# Tuning the lattice parameter a of Sb2Te2Se (R-3m) by varying the share of Sb replaced by Bi

To find the share of Sb replaced by Bi at which Sb2Te2Se (R-3m) has a lattice parameter a of 7.349 Å (within 0.010 Å), I ran rev-vdW-DF2 calculations in VASP. Runs are restricted to the following settings: 0, 25, 50, 75 and 100 %.

The first run is at 75 % and gives 7.460 Å. The result lies above the target, so a second point is needed to find the direction. At 25 % the value is 7.375 Å. From the last two runs, a linear estimate lands at about 10 %. At 0 %, the closest setting available, the result is 7.326 Å. The search ends without a match. The results for 0 % and 25 %, which are adjacent settings, bracket 7.349 Å, yet both miss the tolerance. Best is 0 % with 7.326 Å, and interpolating linearly gives about 12 %.